This entry searches 10 crystals of three elements for one whose electronic permittivity is 1.72 to within 0.20. Candidates are calculated one after another with PBEsol, using VASP. The following table gives, for each candidate, the minimum direct gap obtained in earlier calculations.

| candidate | structure | minimum direct gap (eV) |
|---|---|---|
| HfGe5N8 | I-4 | 1.470 |
| InB3N4 | P-43m | 3.363 |
| Cs2BrCl | R-3m | 4.500 |
| Ag2WO4 | spinel | 1.448 |
| NaPF6 | Fm-3m | 7.232 |
| ZrTiO4 | P2_1/c | 2.162 |
| CaPbS2 | R-3m | 1.608 |
| Mg2PI | R-3m | 1.419 |
| Al2GaN3 | P6_3mc | 3.163 |
| Na2WO4 | spinel | 4.936 |

The choice is guided by earlier results for crystals of three elements, in which the electronic permittivity mostly falls as the minimum direct gap rises.

1. Starting with HfGe5N8, the calculation gives 6.20.
2. To bring the result down, a crystal with a larger minimum direct gap is needed, and Na2WO4, with a minimum direct gap of 4.936 eV, gives 2.86.
3. Since the result lies above the target, the next candidate should have a larger minimum direct gap. The crystal NaPF6, with 7.232 eV, gives 1.67.

The result lies within the allowed deviation from the target, and this crystal ends the search.